## Finding the strain along [001] under uniaxial stress at which VGaAg2Te4 (I-4) reaches a given volume per atom

The task is to determine the strain along [001] under uniaxial stress that brings the volume per atom of VGaAg2Te4 (I-4) to 28.759 Å³, allowing a deviation of 0.005 Å³. Each run is an LDA calculation in VASP 6.6.1. Consider only 0, +1, +2 and +3 %, since runs at any other setting are not possible here.

At 0 %, the calculation yields 28.653 Å³. The value so far is too low. Since stretching a crystal usually gives it more volume, the next setting is +2 %. It gives 28.728 Å³. A linear estimate based on the last two runs gives about +2.8 %. At +3 %, the nearest available setting, the result is 28.761 Å³. Since this agrees with the target 28.759 Å³ within the tolerance, the search stops here.